Searching crystals of space group Amm2 for a chosen band gap

Which of 9 crystals of space group Amm2 has a band gap of 0.90 eV, within 0.10 eV? We answer this by calculating the band gap with PBEsol in Quantum ESPRESSO, one candidate after the other. We did not relax the structures with the same method: that step was done with PBE. The following table gives the known mean atomic mass of each candidate.

```
candidate   mean atomic mass (u)
GeSnO3                     47.87
KYZr2O6                    40.64
SrLa4PbO8                  69.89
WMoSi2Ge2                  80.20
RuMoSi2Ge2                 66.41
Co2Pt4Ge3                 124.01
KLaZr2O6                   45.64
NaLaHf2O6                  61.49
Ta2MoSiN2                  85.66
```

The search is guided by a trend seen in earlier results for crystals of space group Amm2. Those with a higher mean atomic mass mostly have a smaller band gap.

First up is WMoSi2Ge2, with a result of 0.00 eV.

Too low, so we choose a lower mean atomic mass. The next candidate is RuMoSi2Ge2 (66.41 u), which gives 0.00 eV.

Since the value is too low, we pick GeSnO3, whose mean atomic mass is lower at 47.87 u. The calculation gives 0.90 eV.

Its result is within the tolerance, so the search stops here with this crystal as the answer.